# Solution: choosing the biaxial strain in the (0001) plane that gives AlInO3 (R3) its wanted band gap

Using LDA in SIESTA 5.4.2, runs at several settings of biaxial strain in the (0001) plane are made until the band gap of AlInO3 (R3) lies within 0.02 eV of 2.19 eV. The setting must be one of 0, +0.75, +1.5 and +2.25 %, as no other runs are possible.

At 0 %, the first run gives 2.42 eV. Result of the first run: too high, at an extreme setting. That leaves the settings on one side only. Next: +1.5 %, which gives 2.19 eV. Since this lies within the tolerance of the target value, no further runs are needed.